Target volume per atom of Sc5In2N7 (C2/m): determination of the biaxial strain in the (010) plane

Calculations with PBEsol in Quantum ESPRESSO 7.5 determine the biaxial strain in the (010) plane at which the volume per atom of Sc5In2N7 (C2/m) comes to 11.70 Å³, within 0.03 Å³. Settings other than -1.6, -0.8, 0, +0.8 and +1.6 % are not available.

A first run at −0.8 % yields 11.41 Å³. Because stretching a crystal usually gives it more volume, a value that is too low calls for a move to 0 %. That setting gives 11.54 Å³. The last two runs, joined by a straight line, reach the target at about +0.98 %. The run at +0.8 %, the nearest setting, yields 11.68 Å³. The target 11.70 Å³ is met within the tolerance, which ends the search after three runs.